Which of the crystals of space group R-3m has the wanted basal-plane lattice thermal conductivity at 300 K

We now ask which of 11 crystals of space group R-3m has a basal-plane lattice thermal conductivity at 300 K of 43.58 W/(m K), within 1.00 W/(m K). The basal-plane lattice thermal conductivity at 300 K is calculated with PET-OMat-S in UPET 0.3.1, one candidate at a time.

For every candidate the mean atomic mass is known in advance, as listed below.

| candidate | mean atomic mass (u) |
|---|---|
| Y2ScInN4 | 49 |
| InTlS2 | 96 |
| MgSiN2 | 20 |
| Li4NCl | 13 |
| NaCoO2 | 28 |
| NaInSe2 | 74 |
| InAlN2 | 42 |
| Mg2ZnCdO4 | 36 |
| K4BeAs2 | 45 |
| MgSnN2 | 43 |
| MgGeN2 | 31 |

The choice is guided by what earlier results show for crystals of space group R-3m. Within this group, a higher mean atomic mass mostly comes with a lower basal-plane lattice thermal conductivity at 300 K.

We begin with K4BeAs2, which gives 1.00 W/(m K). We are below the target, and a crystal with a lower mean atomic mass comes next: MgSiN2, at 20 u. Its result is 43.36 W/(m K). This is close enough to the target, so we have found the crystal in question.